The band gap is to be 6.648 eV, within 0.300 eV, for one of 9 crystals with the rock-salt structure. Candidates are calculated singly with TPSS, using Quantum ESPRESSO. Structural relaxation had been carried out beforehand with PBE. The table gives the known mean atomic mass of each candidate.

| candidate | mean atomic mass (u) |
|---|---|
| LiF | 13 |
| NaF | 21 |
| AgBr | 94 |
| NiSi | 43 |
| AgCl | 72 |
| MgS | 28 |
| BaO | 77 |
| AgF | 63 |
| CaSi | 34 |

In earlier results for crystals with the rock-salt structure, the mean atomic mass and band gap mostly move in opposite directions, a higher mean atomic mass going with a smaller band gap. This shapes the choice.

First, LiF: 9.157 eV.

The value is too high. Moving to a higher mean atomic mass, CaSi (34 u) gives 0.000 eV.

A straight line through the last two results puts the target at a mean atomic mass of about 19 u. Of those left, NaF is nearest (21 u) and gives 6.641 eV.

This is the crystal we were looking for, so the search ends here.